Finding the strain along [010] under uniaxial stress that gives Hf3SiO8 (Immm) its wanted transverse strain

This search targets a transverse strain of −0.10 %, within 0.02 %, for Hf3SiO8 (Immm). The variable is the strain along [010] under uniaxial stress, and PBEsol calculations in VASP supply each value. Only the settings -1.6, -0.8, +0.8 and +1.6 % enter the calculations, so the answer must come from among them.

We begin at −1.6 % and obtain 0.20 %. The search now has a value that is too high. Because a crystal that is stretched in one direction usually shrinks across it, it turns to −0.8 %, and this run produces 0.10 %. The two most recent runs define a straight line that meets the target at about +0.80 %. The run at +0.8 %, the nearest available setting, gives −0.09 %. The value now falls within the tolerance, which ends the search after three runs.